### Picking a crystal from crystals that contain sulfur by its minimum direct gap

Which of 12 crystals that contain sulfur has a minimum direct gap of 0.608 eV, within 0.090 eV? We calculate the minimum direct gap one candidate at a time with PBEsol+SOC in GPAW. The crystal structures had been relaxed with PBEsol before these calculations. The table below gives the known mean atomic mass of every candidate.

| candidate | structure | mean atomic mass (u) |
|---|---|---|
| Li3SbTe3S | R3m | 69.7 |
| GeS | R3m | 52.3 |
| MgZnSeS | P3m1 | 50.2 |
| Li3NbTe3S | R3m | 66.1 |
| Zn4SeS3 | P3m1 | 54.6 |
| Li3VTe3S | R3m | 60.8 |
| ZrHfS4 | I-4m2 | 66.3 |
| CaMg2CdS4 | Cm | 41.2 |
| Cd4SeS3 | P3m1 | 78.1 |
| CsKMgS2 | P-4m2 | 52.1 |
| Cs2PtS2 | Immm | 105.0 |
| Mg2SeS | P3m1 | 39.9 |

We choose candidates with one rule in mind: in earlier results for crystals that contain sulfur, those with a higher mean atomic mass mostly had a smaller minimum direct gap. The first candidate is Mg2SeS, with a minimum direct gap of 2.618 eV. The value is above the target. A higher mean atomic mass is therefore sought, and Li3SbTe3S (69.7 u) is calculated next, giving 0.292 eV. A straight line through the last two results puts the target at a mean atomic mass of about 65.7 u. Of the remaining candidates, Li3NbTe3S comes closest, with 66.1 u, and gives 1.876 eV. The last value is too high. A higher mean atomic mass points to ZrHfS4, at 66.3 u, which gives 0.550 eV. That matches the target within the tolerance. This crystal is the one we were looking for.